Searching point defects in crystals that contain cadmium for a target maximum gap near the Fermi level

Which of 11 point defects in crystals that contain cadmium has a maximum gap near the Fermi level of 1.8 eV, within 0.1 eV? This is found by calculations with r2SCAN+D4 in the unnamed code, one candidate at a time. Earlier work provides distance to the site's neighbours for each candidate, as listed in the following table.

```json
[
  {"candidate": "CdCN2", "crystal structure": "R-3m", "defect": "25% Ga", "mean distance to neighbours (Å)": 2.236},
  {"candidate": "CdP2", "crystal structure": "Pna2_1", "defect": "Tl-doped, cell of 24 atoms", "mean distance to neighbours (Å)": 2.737},
  {"candidate": "CdHClO", "crystal structure": "P6_3mc", "defect": "P-doped, cell of 32 atoms", "mean distance to neighbours (Å)": 1.393},
  {"candidate": "Zn5CdTe3Se3", "crystal structure": "P3m1", "defect": "Bi-doped, cell of 36 atoms", "mean distance to neighbours (Å)": 2.643},
  {"candidate": "CdHgS2", "crystal structure": "R3m", "defect": "Li-doped, cell of 28 atoms", "mean distance to neighbours (Å)": 2.410},
  {"candidate": "Cd2TeSe", "crystal structure": "R3m", "defect": "Sb-doped, −1.2% biaxial strain in the (0001) plane, cell of 28 atoms", "mean distance to neighbours (Å)": 2.743},
  {"candidate": "CdCuAgSiTe4", "crystal structure": "I-4", "defect": "Ga-doped, cell of 40 atoms", "mean distance to neighbours (Å)": 2.762},
  {"candidate": "Zn3CdTe4", "crystal structure": "Pm", "defect": "16.7% Al", "mean distance to neighbours (Å)": 2.695},
  {"candidate": "MgZnCd2S4", "crystal structure": "Pm", "defect": "6.25% Cl", "mean distance to neighbours (Å)": 2.664},
  {"candidate": "ZnCdSi2P4", "crystal structure": "I-4", "defect": "Sb-doped, cell of 40 atoms", "mean distance to neighbours (Å)": 2.674},
  {"candidate": "Zn3Cd2Se4S", "crystal structure": "R3m", "defect": "In-doped, cell of 40 atoms", "mean distance to neighbours (Å)": 2.601}
]
```

Earlier results are available for point defects in crystals that contain cadmium. They show that those with a larger distance to the site's neighbours mostly have a smaller maximum gap near the Fermi level, and the candidates are chosen accordingly.

The first candidate is Tl-doped CdP2. Its maximum gap near the Fermi level comes out as 1.0 eV. This is too low. So a crystal with a smaller distance to the site's neighbours is taken next: Li-doped CdHgS2, with 2.410 Å. It gives 0.9 eV. For Li-doped CdHgS2, the value moved the wrong way. The distance to the site's neighbours is therefore not the only factor. The search goes on. To raise the value toward the target, a crystal with a smaller distance to the site's neighbours is chosen next: P-doped CdHClO, at 1.393 Å, which gives 1.8 eV. This crystal meets the requirement. The search is finished after three runs.